Finding the strain along [001] under uniaxial stress that gives CuAg2Sn (Pmm2) a set transverse strain

Which strain along [001] under uniaxial stress gives CuAg2Sn (Pmm2) a transverse strain of −0.23 %, within 0.04 %? Runs with PET-OMat-S in UPET settle it. Only -1, -0.5, +0.5 and +1 % are available as settings for the runs.

Starting point: −0.5 %, giving 0.24 %.

So far the result is too high, and a crystal that is stretched in one direction usually shrinks across it. The search therefore moves to +1 % and obtains −0.42 %.

A linear estimate based on the last two runs gives about +0.57 %. The closest setting available is +0.5 %, with −0.22 %.

The result is close enough to −0.23 %, and the search ends here.

The table lists all runs described above in the order in which they were made.

| strain (%) | transverse strain (%) |
|---|---|
| −0.5 | 0.24 |
| 1 | −0.42 |
| 0.5 | −0.22 |